### Searching crystals of space group P-3m1 for a wanted density of states near the Fermi level

Among 11 crystals of space group P-3m1, we look for a density of states near the Fermi level of 0.588 states/eV per atom. A deviation of up to 0.030 states/eV per atom is accepted. Candidates are calculated one by one with LDA, using VASP 6.6.1. The atomic positions and cells were first relaxed with rVV10.

Known in advance: the mean atomic mass of each candidate. Here it is:

```
candidate  mean atomic mass (u)
Cr2Pb2Te5                 128.5
B2PN                       16.7
Ga2CCl2                    44.5
V2Pb2Te5                  128.3
InAuB2C2                   59.6
Al2Ge2S5                   39.9
Ti2CCl2                    35.7
V2Ge2Te5                   98.3
Al2Ge2Se5                  66.0
Mn2Pb2Te5                 129.1
Ni2Pb2Te5                 130.0
```

We use a trend from earlier results. In crystals of space group P-3m1, the density of states near the Fermi level is mostly higher when the mean atomic mass is higher.

We calculate Al2Ge2Se5 first. It gives 0.038 states/eV per atom.

Too low. We move to a higher mean atomic mass and pick Ni2Pb2Te5, whose mean atomic mass is 130.0 u. This gives 0.603 states/eV per atom.

That matches the target. The search stops here.